Which pressure gives GaCuO2 (R-3m) a volume per atom of 10.85 Å³, within 0.03 Å³, is the question here, and calculations with vdW-DF-cx in SIESTA 5.4.2 settle it. Only the settings 0, 2.5, 5 and 10 GPa enter the calculations, so the answer must come from among them.

The first run, at 0 GPa, gives 11.21 Å³. The search now has a value that is too high. Because pressure lowers the volume per atom, it turns to 2.5 GPa, and this run produces 11.02 Å³.

A linear estimate places the target at about 4.7 GPa. Taking the nearest available setting, 5 GPa, we obtain 10.84 Å³. The value now falls within the tolerance, which ends the search after three runs.